Goal: a density of 6.974 g/cm³ (within 0.020 g/cm³) for AuSbPBr (P3m1), to be reached by adjusting the pressure. All runs used r2SCAN+D4 in VASP. Settings available for the runs: 0, 0.5, 1 and 2 GPa. Nothing in between could be run.

Run 1 was made at 0 GPa and gave 6.900 g/cm³. The value so far was too low. Since pressure raises the density, the next run used 1 GPa, on the side this pointed to, and gave 7.059 g/cm³.

A straight line through the last two runs reached the target at about 0.47 GPa. The nearest available setting was 0.5 GPa, which gave 6.982 g/cm³. The result lay within the tolerance, so the search stopped there.